We searched among 11 crystals of space group R-3 for one with a band gap of 4.2 eV, within 0.2 eV, calculating the band gap of one candidate at a time with LDA in FLEUR MaX-R8.1. The structures used here had first been relaxed with a different method, PBEsol. We already had the mean atomic mass for all candidates, as shown in the table.

```
candidate  mean atomic mass (u)
PtSnBi2O6                 82.77
AlGaO3                    28.94
CdGeO3                    46.61
MgGeO3                    28.99
TaAl10Cu                  42.86
La2ZrZnO6                 53.04
LiAuF6                    39.74
NaNbO3                    32.78
MgSnO3                    38.20
MgTiO3                    24.03
MgSiO3                    20.08
```

Among crystals of space group R-3, earlier results showed that the band gap was mostly smaller where the mean atomic mass was higher. The search followed this trend.

Starting with La2ZrZnO6, we found a band gap of 3.7 eV.

Since the value was below the target, the search moved to a lower mean atomic mass with CdGeO3, at 46.61 u, which gave 1.5 eV.

For CdGeO3, the result went the wrong way despite the rule of thumb. Clearly mean atomic mass was not all that mattered, and the search continued. Since the value was below the target, the search moved to a lower mean atomic mass with MgSiO3, at 20.08 u, which gave 6.0 eV.

Treating the last two results as lying on a straight line suggested a mean atomic mass of about 30.69 u, so MgGeO3, with 28.99 u, was calculated next, yielding 3.9 eV.

The linear estimate from the last two runs was a mean atomic mass of about 27.72 u. Among the crystals left, AlGaO3, at 28.94 u, was nearest, and its calculation gave 4.0 eV.

With 4.0 eV, AlGaO3 met the target of 4.2 eV, after five runs.